We want the pressure at which Ta2MoO8 (Cmm2) has a volume per atom of 13.809 Å³, to within 0.050 Å³. The runs below use PET-OMat-S in UPET 0.3.1. Keep in mind that the calculations are available at 0, 5, 10 and 15 GPa and at no other settings.

At 0 GPa, the result is 14.144 Å³.

The current value is too high, and pressure lowers the volume per atom. This points to 5 GPa as the next setting. The run gives 13.791 Å³. This falls inside the tolerance, so no further runs are needed. In total the search took two runs.